Question: what biaxial strain in the (001) plane gives YSc2InN4 (Pmm2) a strain normal to the plane of −1.0 %, within 0.1 %? Runs at several settings with PBEsol in VASP answer it. Possible runs are restricted to the settings -2, -1, +1 and +2 %.

Run 1 is at +1 %. It gives −0.5 %. The value so far is too high. Since a crystal that is stretched in a plane usually gets thinner across it, the next setting should lie on the side that corrects this, so the next run uses +2 %. It gives −1.0 %. With this, the target −1.0 % is met within the tolerance. The search is complete.